Using PET-MAD-S 1.6 in UPET, we search for the pressure at which the lattice parameter a of W (bcc) equals 3.09 Å, give or take 0.01 Å. Since calculations could be done at 0, 5, 10 and 20 GPa only, the question must be answered among these values.

At 0 GPa, the starting point, the result is 3.17 Å. With the value too high, the relevant fact is that pressure usually shortens the lattice parameters. Accordingly the next run uses 5 GPa, giving 3.15 Å. The linear estimate from the last two runs is about 20.0 GPa. The nearest setting we can use is 20 GPa, giving 3.09 Å. Since this is within the tolerance of the target value, the search is complete after three runs.